Finding the thickness of a film with (10-10) faces that gives Ta2NbN3 (P-62m) a chosen density of states near the Fermi level

Calculations with optB88-vdW in SIESTA are used to find at which thickness of a film with (10-10) faces the density of states near the Fermi level of Ta2NbN3 (P-62m) equals 1.03 states/eV per atom, within 0.03 states/eV per atom. The calculations start from structures that had already been relaxed with PBEsol. Calculations are available only at 4.5, 9, 13.5 and 18 Å.

The calculation at 9 Å, the first in the series, gives 0.50 states/eV per atom. As the value falls short of the target and the direction is not yet known, the next run is at 18 Å. It gives 0.32 states/eV per atom. Since the value moved away from the target, a run on the other side is made at 4.5 Å. It yields 1.01 states/eV per atom. That is close enough to the target of 1.03 states/eV per atom, and the search stops here.